Choice of strain along [0001] under uniaxial stress for a target density in NbMoN2 (P-3m1)

At what strain along [0001] under uniaxial stress does NbMoN2 (P-3m1) have a density of 8.556 g/cm³, to within 0.007 g/cm³? I find out with calculations in VASP, using PBE. For this question I am restricted to runs at 0, +1, +2 and +3 %.

The first run, at 0 %, gives 8.599 g/cm³. With the value too high at this point, I use the fact that stretching a crystal usually lowers its density. Accordingly I run +2 % next, which gives 8.507 g/cm³. A linear estimate from the last two runs puts the target near +0.9 %. I run at +1 %, the closest available setting, and get 8.554 g/cm³. This result lies close enough to 8.556 g/cm³, and the search ends after three runs.